### Screening crystals of three elements for a given elastic constant C33

Among 9 crystals of three elements, we look for an elastic constant C33 of 99 GPa, within 7 GPa. The elastic constant C33 of each candidate is calculated in turn, with GFN1-xTB in tblite. For each candidate, the mean nearest-neighbour distance is known from previous calculations. We list these values first.

```
candidate	mean nearest-neighbour distance (Å)
Ti3SeS2 (P-6m2)	2.56
AlGa5As6 (P3m1)	2.48
NbSi3C4 (P-4m2)	1.94
Al5P4N (R3m)	2.28
Al3As2P (I-4m2)	2.40
NbSi5C6 (P3m1)	1.94
ScIn5N6 (P31m)	2.07
Si2Ge2Sn (R3m)	2.49
Al4As3P (I-42m)	2.39
```

The search is guided by a trend seen in earlier results for crystals of three elements, where a larger mean nearest-neighbour distance mostly goes with a lower elastic constant C33. The first candidate is AlGa5As6, and its elastic constant C33 comes out as 86 GPa. We fell short, so next comes Al3As2P, whose mean nearest-neighbour distance of 2.40 Å is smaller. Its result is 95 GPa. This result agrees with 99 GPa within the tolerance, and the search ends with this crystal after two runs.